The volume per atom of TiSiO4 (P2) as a function of strain along [010] under uniaxial stress: locating a target value

Our question concerns TiSiO4 (P2): which strain along [010] under uniaxial stress yields a volume per atom of 16.281 Å³ within 0.010 Å³? We proceed by running PBEsol calculations in the unnamed plane-wave code. Calculations are available only at -3.6, -2.4, -1.2 and 0 %, so the answer has to be one of these settings.

We begin at 0 % and obtain 16.387 Å³.

With the value too high, the relevant fact is that stretching a crystal usually gives it more volume. Accordingly the next run uses -2.4 %, giving 16.246 Å³.

The results at -2.4 % and 0 % bracket the target. A run at -1.2 %, between them, yields 16.320 Å³.

Neither -2.4 % nor -1.2 % gives a result within the tolerance, although 16.281 Å³ lies between their results and the two are adjacent settings. The best we can report is -2.4 %, with 16.246 Å³. A linear estimate places the target near -1.8 %.